# Target maximum zone-centre phonon frequency without LO shift within crystals that contain aluminium: candidate search

Which of 13 crystals that contain aluminium has a maximum zone-centre phonon frequency without LO shift of 173 cm⁻¹, within 20 cm⁻¹? Candidates are calculated one after another with SevenNet-l3i5 in SevenNet. For each candidate, the mean nearest-neighbour distance from previous calculations is shown in the table below.

```
candidate   structure  mean nearest-neighbour distance (Å)
Al2Co3Ni         Amm2                                 2.46
Al2CdSnO6       P-6m2                                 2.01
GaAlSb2        P4/mmm                                 2.87
YAl2BiO6        I-42m                                 2.01
LaAl2SbO6       I-42m                                 2.03
Y6Al2N          Fm-3m                                 2.58
AlAuS2          I-42d                                 2.36
AlGa4SbAs4      I-4m2                                 2.51
VAlCo2        Heusler                                 2.49
TiTaAl4          Amm2                                 2.73
Al5Cu3Ru2      P4/mmm                                 2.55
Ta5AlSiC3         R3m                                 2.31
LaAlPbO4         I4mm                                 2.12
```

For crystals that contain aluminium, earlier calculations indicate that the maximum zone-centre phonon frequency without LO shift is mostly lower where the mean nearest-neighbour distance is larger. Candidates are selected with this in mind.

The first candidate is Al2CdSnO6, with a maximum zone-centre phonon frequency without LO shift of 710 cm⁻¹.

The result is too high. GaAlSb2, whose mean nearest-neighbour distance is larger at 2.87 Å, follows and gives 172 cm⁻¹.

This crystal is therefore the one that was sought, and the search ends.